# Target density of Ta5P6 (P6_3/mcm): scan over strain along [11-20] under uniaxial stress

Calculations with PET-OMat-S in UPET were run for Ta5P6 (P6_3/mcm) to find the strain along [11-20] under uniaxial stress giving a density of 9.747 g/cm³, within 0.006 g/cm³. Runs were limited to 0, +1, +2 and +3 %, and the answer was sought among these settings only.

Starting at 0 %, the calculation returned 9.821 g/cm³.

So far the value had been too high. It is established that stretching a crystal usually lowers its density, so +2 % was chosen for the next run, and it gave 9.747 g/cm³.

This result, 9.747 g/cm³ at +2 %, met the target, and the search was complete after two runs.